# Thickness of a film with (010) faces needed for the target mean nearest-neighbour distance of ScAlIn2N4 (Cm)

This report tracks a search for the thickness of a film with (010) faces that brings the mean nearest-neighbour distance of ScAlIn2N4 (Cm) to 1.977 Å within 0.003 Å, using PET-OMat-S+D3(BJ) in UPET 0.3.1. At present, runs can be done only at 3.4, 5.2, 6.9 and 8.6 Å.

The first result, at 6.9 Å, is 1.964 Å.

This falls short of the target. To learn the direction, we run at 3.4 Å and get 1.922 Å.

The last step went the wrong way, so the next run is at 8.6 Å, on the other side. It gives 1.976 Å.

The result meets the target of 1.977 Å within tolerance, and the search is complete.

Each run from this report appears below in the sequence in which it was made.

```
thickness (Å),mean nearest-neighbour distance (Å)
6.9,1.964
3.4,1.922
8.6,1.976
```